This search looked for the biaxial strain in the (0001) plane that brought the strain normal to the plane of LuInPd (P-62m) to 3.093 %, within 0.300 %, using PBEsol calculations in the unnamed code. No runs were possible at settings other than -2, -1, +1 and +2 %.

The starting point was +1 %, where the value came out as −1.238 %.

The value so far was too low. Since a crystal that is stretched in a plane usually gets thinner across it, the next run used −1 %, which gave 1.377 %.

A straight line through the last two runs reached the target at about −2.3 %. The nearest available setting was −2 %, which gave 2.936 %.

This met the target within the tolerance. In all, three runs were made.